The task is to find the biaxial strain in the (100) plane for which the band gap of Al2Cu2SbPCl2 (C2) equals 1.97 eV, allowing 0.01 eV. Runs are done with HSE06 in VASP. These calculations use geometries relaxed earlier with PBE. We are restricted to -1.6, -0.8, 0, +0.8 and +1.6 %. Any other setting cannot be run.

Began at 0 % and got 2.05 eV. The value is too high, but a single run gives no direction. Tried -1.6 % next and got 1.89 eV. From a linear estimate the target lies at about -0.80 %. The run at -0.8 %, as near as is available, gives 1.97 eV. This is close enough to 1.97 eV, so the search ends here, after three runs.

The table below gives every run, in the order carried out.

```
strain (%)  band gap (eV)
0                    2.05
-1.6                 1.89
-0.8                 1.97
```